### Search over strain along [0001] under uniaxial stress for a given minimum direct gap of SiC (wurtzite)

The question is which strain along [0001] under uniaxial stress brings the minimum direct gap of SiC (wurtzite) to 4.04 eV, with a tolerance of 0.02 eV. It is answered with WC calculations in FLEUR. Geometries come from a prior relaxation with PBEsol. Results can be obtained for -2.4, -1.2, 0, +1.2 and +2.4 %, and for no setting in between or beyond.

The first run, at 0 %, gives 3.88 eV. This is below the target, and one run does not show which direction raises it, so a second run is made at +1.2 %. It gives 3.96 eV. A straight line through the last two runs reaches the target at about +2.4 %. The nearest available setting is +2.4 %, which gives 4.04 eV. The result lies close enough to the target of 4.04 eV, so no further run is needed.